Target: a lattice parameter c of 11.9707 Å for SiGe2Sn (Cm), within 0.0100 Å. Parameter: share of Sn replaced by Pb. Method: PET-OMAD-S in UPET. Only the settings 0, 33.3, 66.7 and 100 % can be run.

At 66.7 %, the calculated value is 11.8684 Å. The value is too low, and the direction of change is not yet known, so a second run is made at 0 %, giving 11.6988 Å. The result moved away from the target. A run on the opposite side, at 100 %, yields 11.9770 Å. This is within the tolerance, and the search ends.